**Finding a set effective hole mass among single layers**

Among 11 single layers, which one has an effective hole mass of 3.3 mₑ, within 0.1 mₑ? PBEsol calculations in CP2K 2026.2 are run for one candidate at a time.

The minimum direct gap of each candidate is known from earlier calculations. The table lists them.

```
candidate  minimum direct gap (eV)
Mo3TeS5                        1.7
Sn2BiPCl2                      0.3
WMoSeS3                        1.8
Sn2SbPCl2                      0.8
W3TeS5                         1.8
Sn3Se2S4                       0.9
GaS                            2.7
Mo3Se2S4                       1.7
BiSbSe3                        1.1
GaSe                           2.1
BiSbTe3                        1.0
```

The choice follows a trend seen in earlier results for single layers. There, a larger minimum direct gap mostly means a larger effective hole mass.

First candidate: GaS, with 3.5 mₑ. This is too high. The next candidate is GaSe, whose minimum direct gap is smaller, at 2.1 eV. It gives 3.3 mₑ. This is the crystal searched for. The search ends.